This search looked for a crystal among 10 crystals that contain gallium whose mean nearest-neighbour distance was 1.988 Å to within 0.020 Å. Each candidate was calculated separately with PBE+D3 in CP2K. Each candidate is listed below with its mean atomic mass, which was known before the search.

| candidate | structure | mean atomic mass (u) |
|---|---|---|
| Lu3GaO6 | R3 | 69.1 |
| CaGa2 | P6/mmm | 59.8 |
| AlGa2InSe6 | Cm | 75.5 |
| GaN | WC type | 41.9 |
| GaInO2 | R3m | 54.1 |
| Ga4InN5 | I-4m2 | 46.4 |
| GaIn3As2P2 | P-4m2 | 78.2 |
| GaInSe3 | P6_3/mmc | 84.3 |
| Ga6AsP5 | P3m1 | 54.0 |
| AlGa2InO6 | Cm | 37.7 |

Candidates were picked using a trend seen in earlier results for crystals that contain gallium, where those with a higher mean atomic mass mostly showed a larger mean nearest-neighbour distance.

For the first candidate, AlGa2InSe6, the calculated mean nearest-neighbour distance was 2.520 Å. The value was too high. The search moved to a lower mean atomic mass with Ga4InN5 (46.4 u), which gave 1.993 Å. This crystal was accepted as the one sought, which ended the search.